This memo reports a search for the share of Sb replaced by As at which GaSb (zinc blende) has a bulk modulus of 58.8 GPa, to within 0.7 GPa. All runs use PET-OMat-S in UPET 0.3.1. Only the following settings can be checked: 0, 25, 50, 75 and 100 %.

Run 1 was made at 25 % and gave 47.0 GPa. Since the value is too low and the direction is not yet known, a second run was made at 75 %. It gives 54.0 GPa. The trend is right but the step was too small, so 100 % was tried next, giving 58.9 GPa. That is within tolerance of the target, so the search stops here. For reference, interpolation gives about 99.5 % as the setting for exactly 58.8 GPa.